There are 10 crystals of space group P-6m2 to choose from. The aim is a basal-plane phonon-limited resistivity at 300 K of 18 μΩ cm, within 1 μΩ cm. Candidates are calculated one after the other with PBEsol in the unnamed plane-wave code. Earlier calculations give the Drude plasma energy for every candidate. The following table lists them.

```
candidate,Drude plasma energy (eV)
V2CN,5.21
TaMo2CN2,4.33
W2SiGe,3.73
Mo2SiP,4.30
Ru5Mo,7.24
ZrMoC2,3.17
Ag2AuPd,7.18
In2Ni3Sn,4.81
Mo2AlC,4.39
InAu2Sn,6.74
```

Among crystals of space group P-6m2, a higher Drude plasma energy mostly goes with a lower basal-plane phonon-limited resistivity at 300 K. We use this to guide the search. We begin with TaMo2CN2. The result is 15 μΩ cm. The value is too low. A lower Drude plasma energy is called for, so W2SiGe comes next (3.73 eV). The result is 21 μΩ cm. On a linear estimate, the target corresponds to a Drude plasma energy of about 4.03 eV. The nearest remaining candidate is Mo2SiP, with a Drude plasma energy of 4.30 eV. It yields 18 μΩ cm. This is the crystal we were looking for.